Locating a target minimum direct gap for SiO2 (P6_222) by scanning the strain along [1-100] under uniaxial stress

Using Quantum ESPRESSO 7.5 at the PBEsol level, we search for the strain along [1-100] under uniaxial stress that brings the minimum direct gap of SiO2 (P6_222) to 5.736 eV within 0.005 eV. Runs are available at -3.6, -2.4, -1.2 and 0 % and at no intermediate values.

The first run, at 0 %, gives 5.745 eV.

Starting from the outermost setting produced a result that was too high. This leaves one side of the range, and −2.4 % is tried next, giving 5.689 eV.

The target lies between the results at −2.4 % and 0 %, so −1.2 % is next. It gives 5.722 eV.

No setting meets the tolerance. The target of 5.736 eV lies between the results for the neighbouring settings −1.2 % and 0 %, yet neither is close enough. The closest is 0 %, with 5.745 eV. A straight line between the two results reaches the target at about −0.5 %.